CoNi2PdSi8 (Cm): solving for the pressure at a given mean nearest-neighbour distance

For CoNi2PdSi8 (Cm), which pressure brings the mean nearest-neighbour distance to 2.3117 Å, within 0.0010 Å? Each trial is a PBEsol calculation in VASP 6.6.1. The available settings are 0, 1.5, 3 and 6 GPa. There are no runs at any other setting.

At 3 GPa, the result is 2.3049 Å.

The value so far is too low. Since pressure usually brings the atoms closer together, the next setting to try is 0 GPa, on the side that this points to. It gives 2.3185 Å.

Draw a straight line through the last two points: it hits the target near 1.5 GPa. We take 1.5 GPa, the closest setting, and get 2.3116 Å.

That meets the target of 2.3117 Å within the tolerance, which ends the search.